## On the biaxial strain in the (001) plane needed for a given Drude plasma energy in WSi2 (I4/mmm)

To find the biaxial strain in the (001) plane that brings the Drude plasma energy of WSi2 (I4/mmm) to 2.73 eV within 0.01 eV, runs with r2SCAN in the unnamed code are made at several settings. Runs could be performed at -2.25, -1.5, -0.75 and 0 % and at no other settings.

To begin with, a run at -2.25 % gives 2.99 eV. With the first run placed at the extreme end of the range and its result too high, the search could only move in one direction. -0.75 % was therefore tried next, giving 2.80 eV. A straight line through the last two runs reaches the target at about -0.20 %. The nearest available setting is 0 %, which gives 2.73 eV. Since this is within the tolerance of the target value, the search was complete after three runs.